## Looking for a target defect formation energy among scandium vacancies in crystals that contain carbon

So we have 9 scandium vacancies in crystals that contain carbon to pick from. Target defect formation energy: 5.46 eV, tolerance 0.10 eV. Calculations are PBEsol in VASP 6.6.1, one crystal at a time.

First, the maximum shift of a host atom of each candidate. These come from earlier calculations.

| candidate | crystal structure | defect | max. shift of a host atom (Å) |
|---|---|---|---|
| Sc2BC2 | I4/mmm | Sc vacancy, cell of 24 atoms | 0.27 |
| Sc3C2F | P-3m1 | Sc vacancy (6-fold site), cell of 23 atoms | 0.09 |
| Sc4CCl4O | – | Sc vacancy (next to 1 C, 3 Cl and 2 O), sheet, cell of 19 atoms | 0.35 |
| ScTaC2 | Pmmn | Sc vacancy, cell of 31 atoms | 0.09 |
| Sr2Sc2As2C | P-6m2 | Sc vacancy (6-fold site), cell of 27 atoms | 0.30 |
| Sc6AlGaC2 | P4/mmm | Sc vacancy (site 1 of 3), cell of 29 atoms | 0.11 |
| Sc2CO | R-3m | Sc vacancy, cell of 27 atoms | 0.19 |
| Sc2CS | R3m | Sc vacancy (13-fold site), cell of 27 atoms | 0.49 |
| ScTaInC | P6_3mc | Sc vacancy, +0.8% biaxial strain in the (0001) plane, cell of 31 atoms | 0.09 |

Earlier results on scandium vacancies in crystals that contain carbon tell us something. Maximum shifts of a host atom and defect formation energies mostly move in opposite directions there. A larger maximum shift of a host atom points to a lower defect formation energy. That guides the search.

Start with the Sc vacancy in Sr2Sc2As2C. It comes out at 4.12 eV.

That's below the target. We go for a smaller maximum shift of a host atom: the Sc vacancy in Sc2CO, with 0.19 Å. Result: 7.03 eV.

From the last two points, a straight line gives a maximum shift of a host atom of roughly 0.25 Å. The Sc vacancy in Sc2BC2 is closest among the rest, at 0.27 Å. We get 5.42 eV.

Good. This is the crystal we wanted.